We determine, with LDA calculations in SIESTA 5.4.2, the biaxial strain in the (001) plane that brings the band gap of MgCu2SiS4 (I-42m) to 1.820 eV within 0.007 eV. Calculations are available only at 0, +0.75, +1.5 and +2.25 %.

We start at 0 %, which gives 1.902 eV. With the extreme setting already giving too high a value, only settings in one direction are left to test. Next is +0.75 %, with a result of 1.861 eV.

The last two runs, joined by a straight line, point to about +1.50 %. At +1.5 %, the nearest available setting, the result is 1.816 eV. This run is within the tolerance, and the search concludes after three runs.